Choice of the share of N replaced by P for a wanted lattice parameter a in WN (WC type)

For WN (WC type), a lattice parameter a of 3.0189 Å is wanted, within 0.0200 Å. The share of N replaced by P that gives it is found from PBEsol calculations in VASP. Calculations can be carried out at 0, 33.3, 66.7 and 100 %, and at no other settings.

At 100 %, a first value of 3.2132 Å is obtained. Too high a value was returned by the first run. That run had been made at an extreme setting. For this reason the remaining candidates all lie on one side, and 66.7 % is taken next. The result is 3.1307 Å. From a linear estimate, the target is expected near 22 %. So 33.3 % is used, as the closest setting. The result is 3.0130 Å. This lies within the tolerance of the target. The search is finished after three runs.